The aim was to find the pressure that brings the minimum direct gap of HfSnO4 (I4_1/a) to 3.29 eV, within a tolerance of 0.02 eV, on the basis of PBEsol calculations carried out in GPAW 26.7.0. Runs can be carried out only at 0, 4, 8 and 12 GPa, with no intermediate settings.

At 8 GPa, the initial run returns 3.42 eV. Being too high, this value called for a second run to establish the direction, and at 12 GPa we find 3.55 eV. According to a linear estimate from the last two runs, the target is reached at about 4.0 GPa. At 4 GPa, the closest available setting, we find 3.29 eV. The result lies close enough to 3.29 eV to fall within the tolerance, and no further runs are needed.

A full record of these runs, arranged in the order in which they were performed, is given in the table that follows.

| pressure (GPa) | minimum direct gap (eV) |
|---|---|
| 8 | 3.42 |
| 12 | 3.55 |
| 4 | 3.29 |